**Finding the biaxial strain in the (0001) plane at which GeSiC2 (R3m) reaches a target volume per atom**

To find the biaxial strain in the (0001) plane that gives GeSiC2 (R3m) a volume per atom of 12.8 Å³ (within 0.1 Å³), I ran a series of GFN1-xTB calculations in tblite 0.8.0. The set of settings is fixed at 0, +1, +2 and +3 %, and runs outside that set are not possible.

Starting at 0 %, the calculation gives 12.2 Å³.

Here it helps to recall that stretching a crystal usually gives it more volume. The value is currently too low, so the next run uses +1 % and gives 12.4 Å³.

Drawing a straight line through the last two points puts the target near +3.0 %. I used +3 %, the closest available setting, and got 12.8 Å³.

So +3 % does the job, giving 12.8 Å³. That took three runs altogether.

The full list of runs, in the order they were carried out, is below.

```
strain (%)  volume per atom (Å³)
0                           12.2
1                           12.4
3                           12.8
```